**Tuning the effective electron mass of AlB2N3 (Cm) by changing the pressure**

Suppose we need the effective electron mass of AlB2N3 (Cm) to be 0.91 mₑ, to within 0.01 mₑ. At which pressure does that happen? Calculations with rev-vdW-DF2 in VASP can tell us. For this question, the allowed settings are 0, 1.5, 3 and 4.5 GPa. A run at any other setting is not possible.

To begin, a run at 3 GPa yields 0.86 mₑ. Since the result is too low and a single run cannot show the direction, we try 1.5 GPa next, which gives 0.91 mₑ. This result is close enough to the target of 0.91 mₑ, and the search stops here after two runs.